Finding the pressure at which Mg2GeO4 (spinel) reaches a given volume per atom

The task is to determine at which pressure the volume per atom of Mg2GeO4 (spinel) comes to 9.61 Å³ within 0.02 Å³. Each run is a PBEsol calculation in VASP 6.6.1. In this exercise the calculations can be carried out only at the settings 0, 3, 6 and 9 GPa, so the answer must be chosen from among these values.

We begin at 0 GPa and obtain 10.07 Å³. At this stage the value is too high. It is known that pressure lowers the volume per atom, and so the setting 3 GPa should bring the value closer to the target. The run gives 9.90 Å³. A straight line through the last two runs reaches the target at about 8.1 GPa. The nearest available setting is 9 GPa, and it gives 9.60 Å³. That is close enough to 9.61 Å³ to meet the tolerance, and the search is therefore finished.